**Search among crystals of space group P3m1 for a target elastic constant C12**

We search 12 crystals of space group P3m1 for an elastic constant C12 of 69 GPa within 6 GPa. The elastic constant C12 of each candidate is calculated separately with PET-OMAD-S in UPET.

Previous calculations give the volume per atom of all candidates. They are shown in the following table.

```
candidate   volume per atom (Å³)
Si2SnPbC2                  17.29
ScAlBN3                    10.13
Be3Cd3Se5S                 21.69
TaNbSi                     17.26
TiTaSi2C4                  11.95
Ta2WMoN4                   10.28
AlIn4BAs6                  24.91
Ga3InB2Sb6                 25.52
AlGa2BAs4                  20.43
HfTaNb2C2                  14.25
Mg2AsI                     31.16
GaInSbP3                   24.42
```

We rely on a trend found in earlier results for crystals of space group P3m1. A larger volume per atom there mostly comes with a lower elastic constant C12. This trend informs which candidate to try.

For Mg2AsI, the first candidate, the elastic constant C12 is 30 GPa. This result is too low, so the next candidate should have a smaller volume per atom. It is Ga3InB2Sb6, with a volume per atom of 25.52 Å³, and gives 37 GPa. The result is below the target. A smaller volume per atom is chosen next: AlIn4BAs6, with 24.91 Å³, which gives 47 GPa. Too low a result calls for a smaller volume per atom. The candidate GaInSbP3, at 24.42 Å³, gives 70 GPa. This crystal meets the target within the tolerance. The search is complete.